At which number of layers does the effective hole mass of SnSeS (P3m1) reach 0.484 mₑ, within 0.008 mₑ? Calculations with PBE+D3(BJ) in CP2K answer this. Calculations are available only at the following settings: 1, 2, 3 and 4 layers.

The first run, at 4 layers, gives 0.521 mₑ.
Starting at an extreme setting gave a value above the target. The remaining candidates therefore all lie on one side, and 3 layers is tried next. The result is 0.514 mₑ.
The last step went the right way but not far enough, so 2 layers comes next. It gives 0.485 mₑ.
The search is complete, since the result now meets the target of 0.484 mₑ within the tolerance. It used three runs.